## Search among films that contain nickel for a prescribed density of states near the Fermi level

Target: a density of states near the Fermi level of 1.563 states/eV per atom within 0.040 states/eV per atom, among 10 films that contain nickel. Each candidate was calculated individually with PBE using the unnamed code.

Values of the mean nearest-neighbour distance from earlier calculations are collected below for all candidates.

```
candidate	crystal structure	film	mean nearest-neighbour distance (Å)
ZnNiSe2(11-20)	R-3m	5.4 Å	2.46
Ti3Ni2Mo5(010)	–	12 Å, Ni at the surface	2.56
Al2NiCu(010)	Cm	5.8 Å	2.43
FeNi2(001)	I4/mmm	10.6 Å	2.47
Ni3Te2(010)	P2_1/m	7.6 Å	2.45
Al2CoNi(110)	P4/mmm	6.1 Å	2.45
CoNiAs2(11-20)	P-3m1	7.2 Å	2.32
Ni3Pt2(001)	C2/m	4.2 Å	2.51
NiRuSiSn(100)	Pmn2_1	7.4 Å	2.35
NiPt(101)	P4/mmm	13.0 Å	2.62
```

For films that contain nickel, earlier results indicate that the density of states near the Fermi level tends to be higher when the mean nearest-neighbour distance is larger. This was used to select the next candidate.

The first candidate is ZnNiSe2(11-20), with a density of states near the Fermi level of 0.722 states/eV per atom.

The result is too low. The next candidate, NiPt(101), has a larger mean nearest-neighbour distance (2.62 Å) and gives 1.553 states/eV per atom.

NiPt(101) yields 1.553 states/eV per atom and thus reaches the target of 1.563 states/eV per atom after two runs.